Among 9 crystals that contain mercury, the aim was to find one with a Debye temperature of 153 K, within 3 K. Each candidate was calculated separately with r2SCAN in the unnamed code. Before the search began, the mean atomic mass of each candidate was known. It is given below.

| candidate | structure | mean atomic mass (u) |
|---|---|---|
| Au2HgSiTe4 | I-42m | 141.63 |
| CdHgSeS | Pmm2 | 106.01 |
| HgSe | zinc blende | 139.78 |
| Ag2HgSiTe4 | I-42m | 119.35 |
| TiCo2Hg | Heusler | 91.58 |
| Cu2HgSiTe4 | I-42m | 108.27 |
| ZnHg2Te2S | Cm | 125.64 |
| HgZnTe2 | P-4m2 | 130.29 |
| Cu2HgGeTeSeS2 | Cm | 83.88 |

For crystals that contain mercury, earlier results had shown that a higher mean atomic mass mostly went with a lower Debye temperature. The next candidate was chosen with this in mind.

The first calculation was for Cu2HgSiTe4, and the result was 212 K.

To bring the value down, a candidate with a higher mean atomic mass was needed. The choice was HgZnTe2, at 130.29 u, and its result was 173 K.

The last two results, joined by a straight line, pointed to a mean atomic mass of about 141.58 u. The next candidate was therefore Au2HgSiTe4, with 141.63 u, and it gave 154 K.

Since this was close enough to 153 K, this crystal was the one looked for and the search ended after three runs.